The volume per atom of 10 crystals of space group C2/m is calculated one candidate after another with PBEsol in VASP, until one is within 0.20 Å³ of 12.86 Å³. The mean atomic mass of each candidate is already known and is listed below.

```
candidate    mean atomic mass (u)
BaZr2O5                     49.97
Al5CoNi2Pt2                 70.14
MgMnO2                      27.81
Y5Mo2O12                    43.60
MnH4Cl2O2                   17.99
MgFeO2                      28.04
NbAl6W                      54.83
Zr4CN3                      52.37
TiNbSi4                     42.19
BiSbTe3                    142.71
```

The choice was guided by earlier results for crystals of space group C2/m, in which a higher mean atomic mass mostly comes with a larger volume per atom. The search begins with MgMnO2, which gives 9.95 Å³. Since the value is too low, the next candidate should have a higher mean atomic mass. Y5Mo2O12 (43.60 u) is chosen and gives 12.95 Å³. The search ends here, as this crystal fits the target. In total, two runs were made.